We look for the biaxial strain in the (001) plane that gives AlBN2 (P-4m2) a minimum direct gap of 2.96 eV, within 0.01 eV. Each run is a PBEsol calculation in VASP 6.6.1. Pick the setting from this list: -1.5, -1, -0.5 and 0 %. Other values cannot be run.

We start at 0 %. The result is 2.92 eV. The result of the first run, at an end setting, is too low. This leaves settings on one side only. So -1 % is the next choice. It gives 3.00 eV. A straight line through the last two points crosses the target near -0.50 %. The closest setting we can run is -0.5 %. It gives 2.96 eV. This lies within the tolerance. The search took three runs.